The mean nearest-neighbour distance of CdSnO3 (C2/m) is to be brought to 2.0574 Å, within 0.0010 Å, by choosing the biaxial strain in the (010) plane. PBE calculations in VASP 6.6.1 are used. Calculations are available only at -3, -2, -1 and 0 %.

The search starts at 0 %. This gives 2.0705 Å. The result so far was too high. Since stretching a crystal usually moves its atoms apart, the next run used -1 %. It gave 2.0635 Å.

The last two runs define a straight line. It meets the target at about -1.9 %. The next run is at -2 %, the nearest setting. The result is 2.0570 Å. The result lies within the tolerance. No further runs were needed.

Each run described above is listed below. The rows follow the order of the runs.

```
strain (%)  mean nearest-neighbour distance (Å)
0                                        2.0705
-1                                       2.0635
-2                                       2.0570
```